PBE calculations in CP2K 2026.2, done one candidate at a time, are used to find which of 13 crystals that contain selenium has a minimum direct gap within 0.09 eV of 4.31 eV. The mean atomic mass of each candidate is already known and is listed below.

\begin{tabular}{lrr}
\hline
candidate & structure & mean atomic mass (u) \\
\hline
GeSe2 & I-42d & 77 \\
LuYSe2F2 & R-3m & 77 \\
MgPb3Se4 & R-3m & 120 \\
MgPb2Se2S & P-3m1 & 105 \\
Pb6Te3Se2S & C2 & 151 \\
CaSeO3 & Pnma & 33 \\
Pb4SeS3 & Cmmm & 125 \\
AlBiSe3 & R3c & 95 \\
Mg2PbSe2S & P-3m1 & 74 \\
Zn2Cd3Se2S3 & Cm & 72 \\
Pb2SeS & Pmmm & 131 \\
MgPb2SeS2 & Imm2 & 97 \\
InTlSe2 & I4/mcm & 119 \\
\hline
\end{tabular}

The choice is guided by earlier results for crystals that contain selenium, in which a higher mean atomic mass mostly goes with a smaller minimum direct gap.

The first candidate is Pb6Te3Se2S, and its minimum direct gap comes out as 0.45 eV. The result lies below the target, so we pick CaSeO3, whose mean atomic mass of 33 u is lower. Its result is 4.30 eV. The result is within the tolerance, so this is the crystal we were looking for.